Target: a formation energy of -2.64 eV/atom, within 0.10 eV/atom. Candidates: 11 crystals of space group I4/m. Method: PBEsol in GPAW, one candidate per run. From earlier calculations, the candidates have the following mean nearest-neighbour distances:

```
candidate  mean nearest-neighbour distance (Å)
Ba2CaWSe6                                 2.68
Ni4Mo                                     2.50
Sr2MgWO6                                  2.07
Sr2TiRuO6                                 2.09
Ba2CaReS6                                 2.54
Sc4InN5                                   2.19
Al4Cu                                     2.73
Li4VH4                                    1.92
Nb4N5                                     2.10
Ba2ZrPbO6                                 2.23
Ag4TeS5                                   2.59
```

For crystals of space group I4/m, earlier results show mean nearest-neighbour distance and formation energy mostly rising together. A larger mean nearest-neighbour distance therefore points to a higher formation energy. First calculated is Ba2CaReS6: -1.30 eV/atom. Since the result lies above the target, Ba2ZrPbO6 comes next, with a smaller mean nearest-neighbour distance of 2.23 Å. Its value is -2.59 eV/atom. That matches the target of -2.64 eV/atom, so this is the crystal sought. The search ends after two runs.